## Al4Te2SeS (P3m1): the biaxial strain in the (0001) plane needed for a target mean nearest-neighbour distance

Calculations with CHGNet 0.3.0+D3(BJ) in the chgnet package determine at which biaxial strain in the (0001) plane the mean nearest-neighbour distance of Al4Te2SeS (P3m1) reaches 2.501 Å, to within 0.001 Å. Calculations are available only at -3, -1.5, 0, +1.5 and +3 %.

A first calculation at 0 % returns 2.508 Å. The current value is too high, and stretching a crystal usually moves its atoms apart. This points to -1.5 % as the next setting. It gives 2.502 Å. The result lies close enough to 2.501 Å, within the tolerance, and the search is complete.